### Screening crystals that contain indium by elastic constant C33

We searched 11 crystals that contain indium for an elastic constant C33 of 150.0 GPa within 5.0 GPa, running PET-OMat-S in UPET on one candidate at a time. Earlier calculations had given the mean nearest-neighbour distance for every candidate, as listed below.

```
candidate          mean nearest-neighbour distance (Å)
In4SbAsP2 (P-4m2)                                 2.65
In3Ag5Au4 (P3m1)                                  2.88
Li4InAuPb2 (R-3m)                                 2.84
In8Ni2AgAu (P422)                                 2.83
ThInTe (P4/nmm)                                   3.16
Ga3InSb4 (P3m1)                                   2.72
Y3AlInN5 (R3m)                                    2.34
InNi9Sn2 (P-6m2)                                  2.48
In2S3 (R-3c)                                      2.59
AlGaIn2P4 (P3m1)                                  2.45
Ga2InAsN2 (P3m1)                                  2.07
```

For crystals that contain indium, a larger mean nearest-neighbour distance had mostly come with a lower elastic constant C33 in earlier results, so the search followed that trend.

First, In4SbAsP2 was calculated and gave 69.0 GPa. Too low: the next choice was Y3AlInN5, whose mean nearest-neighbour distance was smaller at 2.34 Å. The result was 308.2 GPa. Following a straight line through the last two points to a mean nearest-neighbour distance of about 2.55 Å, we chose In2S3 (2.59 Å). The result was 101.2 GPa. A straight line through the last two results put the target at a mean nearest-neighbour distance of about 2.53 Å. Of those left, InNi9Sn2 came nearest, at 2.48 Å, and gave 207.3 GPa. The results from four runs and the search rule narrowed the mean nearest-neighbour distance of the wanted crystal to between 2.48 Å and 2.59 Å. No untried candidate fell inside those bounds, so the search ended without a find. The closest value obtained was 101.2 GPa, for In2S3.